# Finding the biaxial strain in the (110) plane for a set strain normal to the plane in AlSb (zinc blende)

This entry finds the biaxial strain in the (110) plane at which the strain normal to the plane of AlSb (zinc blende) reaches −0.98 %, within 0.20 %. Calculations with PBEsol in GPAW 26.7.0 supply each value. Only the settings -3, -1.5, +1.5 and +3 % are available for this search.

The first run, at −3 %, gives 2.25 %. The current value is too high. It is known that a crystal that is stretched in a plane usually gets thinner across it. This points the search to +1.5 %, and the run there gives −0.92 %. This lies within the tolerance, so the search stops here.